**Looking for a target density of states near the Fermi level among crystals of space group C222 that contain silicon**

Which of these 8 crystals of space group C222 that contain silicon has a density of states near the Fermi level of 0.29 states/eV per atom, within 0.01 states/eV per atom? We'll check them one by one, using PBE in GPAW.

The table below shows the volume per atom for each candidate. We have these from earlier calculations.

```
candidate    volume per atom (Å³)
TiTa2Si4Ge2                15.105
TiCr2Si6                   12.718
TaW2Si6                    13.981
HfTa2Si6                   15.181
TiTa2Si6                   14.544
NbCr2Si6                   12.974
Ti2CrSi6                   13.460
Ti2NbSi6                   14.403
```

For crystals of space group C222 that contain silicon, a larger volume per atom mostly goes with a lower density of states near the Fermi level. That is what earlier results show. So it guides our choice.

First candidate: TiCr2Si6. Result: 0.57 states/eV per atom.

Above target. Next is TiTa2Si6, whose volume per atom is larger, at 14.544 Å³. We get 0.24 states/eV per atom.

A linear estimate from the last two results says: volume per atom near 14.267 Å³. The nearest candidate left is Ti2NbSi6, with 14.403 Å³. Result: 0.31 states/eV per atom.

So the search ends without a match. From what we have seen, and from the rule we used, the right crystal would have its volume per atom between 14.403 Å³ and 14.544 Å³. No remaining candidate has that. The closest was Ti2NbSi6, with 0.31 states/eV per atom.